# Among crystals that contain cadmium: finding a crystal with a given bulk modulus

Among 11 crystals that contain cadmium, we looked for one with a bulk modulus of 88.8 GPa, within 4.0 GPa. The bulk modulus was calculated with MACE-MPA-0 in MACE 0.3.16, candidate by candidate. Earlier work had computed the formation energy for all candidates. The values follow.

```
candidate    structure  formation energy (eV/atom)
Cd4Te2SeS         P3m1                      −0.535
Zn2CdSe2S           P1                      −0.699
CdAs2O6          P-31m                      −1.418
Mg2Zn2CdSe5       Imm2                      −0.910
CdSnPb4Te6       P-3m1                      −0.390
Cd6TeSe4S           Cm                      −0.607
NaCdSi          P4/nmm                       0.096
Ta2Cd2O7         Fd-3m                      −2.419
MgCd3O4           P3m1                      −1.514
CdCo            P6/mmm                       0.317
MgZn2CdO4       I4/mmm                      −1.651
```

Earlier results for crystals that contain cadmium showed a pattern. Those with a higher formation energy mostly had a lower bulk modulus. This guided the choice. MgZn2CdO4 was calculated first. The bulk modulus was 149.8 GPa. Too high. The next candidate needed a higher formation energy. Cd6TeSe4S had −0.607 eV/atom and gave 39.7 GPa. We drew a straight line through the last two results. It reached the target at a formation energy of about −1.073 eV/atom. The closest remaining candidate was Mg2Zn2CdSe5 (−0.910 eV/atom). It gave 47.9 GPa. That was too low. So a crystal with a lower formation energy came next: MgCd3O4, with −1.514 eV/atom. It gave 91.2 GPa. That result lay within the tolerance. This was the crystal looked for, found after four runs.